Question: which of 13 films with (0001) faces reaches a work function of 3.704 eV, to within 0.050 eV? Candidates are run one after another with PBE in GPAW.

Here is the mean nearest-neighbour distance for each candidate, taken from earlier calculations.

| candidate | crystal structure | film | mean nearest-neighbour distance (Å) |
|---|---|---|---|
| Li(0001) | hcp | 7.6 Å | 2.9863 |
| LiZn3(0001) | P6_3/mmc | 4.4 Å | 2.6899 |
| Al2Cu(0001) | CdI2 type | 6.2 Å | 2.6876 |
| Ag(0001) | P6_3/mmc | 12.1 Å | 2.9167 |
| CdPb(0001) | – | 12 Å, Cd at the surface | 3.4388 |
| Mg6CdAu(0001) | – | 10 Å, Au at the surface | 2.9714 |
| Cs(0001) | hcp | 8.8 Å | 5.4589 |
| InAg2(0001) | – | 14 Å, In at the surface | 2.9348 |
| Ru(0001) | hcp | 6.4 Å | 2.5975 |
| HfNb2Si6(0001) | – | 13 Å, Hf at the surface | 2.6080 |
| Mg2AlAu(0001) | – | 8 Å, Al at the surface | 2.7371 |
| TaWSi4(0001) | – | 9 Å, W at the surface | 2.5523 |
| Li3Ga2(0001) | R-3m | 18.4 Å | 2.6577 |

Earlier results for films with (0001) faces show that those with a larger mean nearest-neighbour distance mostly have a smaller work function. This helps decide which candidate to try next. The search begins with Cs(0001), at 2.068 eV. That is too low, so next comes a crystal with a smaller mean nearest-neighbour distance: CdPb(0001), at 3.4388 Å. It gives 3.738 eV. This crystal is the one we were after, and the search ends.